**Search among films that contain nitrogen for a target band gap**

Target: a band gap of 1.356 eV, within 0.080 eV. Candidates: 9 films that contain nitrogen. Each is calculated in turn with HSE06 in the unnamed code. Mean nearest-neighbour distance for each candidate, from earlier calculations:

```
candidate,crystal structure,film,mean nearest-neighbour distance (Å)
TaZn2N3(100),Cmc2_1,9.7 Å,1.93
Sr2NF(001),Fd-3m,5.3 Å,2.48
SrN6(010),Fddd,14.4 Å,1.38
Zn2GaNO2(100),Cmc2_1,4.8 Å,1.90
Mg2SbN3(110),Cmc2_1,15.4 Å,1.98
ZrZnN2(11-20),P3m1,8.2 Å,1.97
Hf2CN4(11-20),P-3m1,3.5 Å,1.66
CdCN2(11-20),R-3m,8.8 Å,1.49
Ba2ZnAsN(010),P2_1/m,4.1 Å,2.18
```

For films that contain nitrogen, earlier results indicate that the band gap is mostly smaller where the mean nearest-neighbour distance is larger. The search uses this to decide which candidate to try. First candidate: ZrZnN2(11-20), with 3.208 eV. This is too high. The next candidate is Sr2NF(001), whose mean nearest-neighbour distance is larger, at 2.48 Å. It gives 1.359 eV. This crystal meets the target. Done.